This section searches 10 crystals that contain yttrium for a band gap of 2.02 eV within 0.20 eV, calculating one candidate at a time with r2SCAN+D3(BJ) in the unnamed code. Before these calculations, the structures were relaxed with r2SCAN.

The candidates are listed below with their mean atomic mass, which is known beforehand.

| candidate | structure | mean atomic mass (u) |
|---|---|---|
| YScO3 | Cm | 36.37 |
| Y2ScGaN4 | Pm | 43.56 |
| Y2ScAu3O6 | C2/m | 75.81 |
| Ba2YCu3O7 | Pmmm | 51.25 |
| Na3Y2ScO6 | C2/m | 32.31 |
| LaYAl2O6 | Imm2 | 37.78 |
| YSc5In2N8 | R3m | 40.96 |
| YSc2In2N5 | C2/m | 47.85 |
| LuYAl2O6 | Imm2 | 41.38 |
| Y4TaN5 | I4 | 60.66 |

Earlier results for crystals that contain yttrium show that those with a higher mean atomic mass mostly have a smaller band gap. This guides the choice of the next candidate.

Starting with LuYAl2O6, one obtains 5.13 eV. Being above the target, the result points to a crystal with a higher mean atomic mass. For Y4TaN5, with 60.66 u, the calculation gives 0.00 eV. By a linear estimate, the target corresponds to a mean atomic mass of about 53.07 u. The candidate nearest to this, Ba2YCu3O7 at 51.25 u, yields 0.00 eV. Too low a result calls for a lower mean atomic mass. The candidate Y2ScGaN4, at 43.56 u, gives 2.01 eV. This is the crystal that was looked for, and the search stops here.